This search looks among 8 crystals of the CdI2 type for one whose bulk modulus is 45.2 GPa within 1.0 GPa, calculating candidates one by one with rev-vdW-DF2 in CP2K.

The volume per atom of each candidate is known from earlier calculations and is listed in the following table.

```
candidate	volume per atom (Å³)
PtAs2	19.087
WSe2	20.959
HfO2	13.512
TiSe2	21.758
TaSe2	22.244
TiS2	18.820
PtSe2	20.921
ZrO2	14.410
```

The choice of candidates was guided by earlier results for crystals of the CdI2 type, in which a larger volume per atom mostly came with a lower bulk modulus. Starting with TaSe2, the calculated bulk modulus is 42.2 GPa. The result is below the target, so TiSe2, with a smaller volume per atom of 21.758 Å³, is calculated next and gives 37.1 GPa. With TiSe2, the result moves away from the target despite the rule of thumb, so the volume per atom is not the only factor. The search goes on. To raise the result, we choose a crystal with a smaller volume per atom, PtSe2 at 20.921 Å³, which gives 54.6 GPa. From the last two results, a linear estimate suggests a volume per atom of about 21.371 Å³. Among the remaining crystals, WSe2 (20.959 Å³) lies nearest and gives 45.2 GPa. This crystal therefore meets the target of 45.2 GPa, which completes the search after four runs.